How the uniaxial strain along z can be chosen to give HgTe (zinc blende) a required pressure

In this example we ask at which uniaxial strain along z the pressure of HgTe (zinc blende) reaches 1.0 GPa, within 0.1 GPa. We answer the question with calculations using PBEsol in the unnamed plane-wave code. Only the settings -3, -2, -1.5, -1, -0.5, +0.5, +1, +1.5, +2, +2.5 and +3 % are available for the calculations.

The first run, at −0.5 %, gives 0.2 GPa.

Our result is too low, and we use what is known to decide the next step. As stretching a crystal lowers the pressure in it, the appropriate setting is −2 %. With it we obtain 0.9 GPa.

This is within the tolerance of the target, so the search ends here after two runs.